Search among 10 crystals of four elements for a mean nearest-neighbour distance of 2.128 Å within 0.030 Å, calculating one candidate at a time with PBEsol in Quantum ESPRESSO 7.5.

Mean atomic mass is known for all candidates and listed here:

| candidate | mean atomic mass (u) |
|---|---|
| Hg4TeSe2S (Pm) | 140 |
| CdSnTeSe (P4mm) | 109 |
| Sc2CuSiN4 (P-6m2) | 30 |
| Hf2SiGeS2 (P-4m2) | 87 |
| Sc2AlGa3P6 (P31m) | 43 |
| ZrHfGe2O6 (R3m) | 51 |
| Li2VCuS4 (P-42m) | 32 |
| KYHg2Cl8 (Cm) | 68 |
| CsRbPb2I6 (P4/mmm) | 139 |
| In3AsPN (Imm2) | 77 |

The choice is guided by earlier results for crystals of four elements: where the mean atomic mass is higher, the mean nearest-neighbour distance is mostly larger. The first candidate, KYHg2Cl8, gives 2.534 Å. To bring the result down, Sc2CuSiN4 was tried, having a lower mean atomic mass of 30 u. It gives 1.941 Å. The last two results, joined by a straight line, reach the target at a mean atomic mass of approximately 42 u. The next candidate is therefore Sc2AlGa3P6 (43 u), giving 2.389 Å. Linear estimate from the last two results: mean atomic mass about 35 u. Closest remaining is Li2VCuS4, at 32 u, giving 2.246 Å. For the wanted crystal, the search rule and the results so far give a mean atomic mass between 30 u and 32 u. All untried candidates lie outside this range, so the search ends without a match. Li2VCuS4 came closest, at 2.246 Å.